A crystal with a chosen formation energy among crystals of space group I-42m

The question is which of 11 crystals of space group I-42m reaches a formation energy of -0.70 eV/atom, within 0.09 eV/atom. Each candidate is calculated in turn, with PBEsol in VASP.

Known values of volume per atom from earlier calculations are given in the table for each candidate.

| candidate | volume per atom (Å³) |
|---|---|
| Sc2ZrPbO6 | 12.4 |
| W3P | 14.4 |
| Rb2HgSnTe4 | 35.2 |
| AlInTl2Se4 | 26.3 |
| Mn2AlAgO4 | 12.7 |
| LaAl2BiO6 | 10.7 |
| BeAl2SiN4 | 9.4 |
| MgZn2CdS4 | 21.3 |
| Hf4SiGe3S4 | 16.7 |
| NaLaPb2O6 | 14.4 |
| TiAl2PbO6 | 10.0 |

Earlier results for crystals of space group I-42m show a trend. Those with a larger volume per atom mostly have a higher formation energy. This guides the choice of candidates.

The first candidate, Rb2HgSnTe4, gives -0.55 eV/atom. This is too high. The next choice is AlInTl2Se4, whose volume per atom is smaller, at 26.3 Å³. It gives -0.60 eV/atom. The last result is too high, so the search moves to a smaller volume per atom. MgZn2CdS4 (21.3 Å³) gives -0.90 eV/atom. Search ended. Based on the results so far and the search rule, the wanted crystal should have a volume per atom between 21.3 Å³ and 26.3 Å³. No untried candidate lies in this range. The closest result was that of AlInTl2Se4, with -0.60 eV/atom.